For Li8SnO6 (R-3), which biaxial strain in the (10-10) plane gives a mean nearest-neighbour distance of 1.977 Å within 0.001 Å? Calculations with rigid-ion Morse in LAMMPS 22 Jul 2025 answer this. The calculations cover -2, -1, 0, +1 and +2 %. No other settings are available.

The first run is at 0 %. It gives 1.972 Å. Current result: too low. From physics, stretching a crystal usually moves its atoms apart. So the search moves to +1 %. Result: 1.976 Å. The result is close enough to 1.977 Å. The search ends here, after two runs.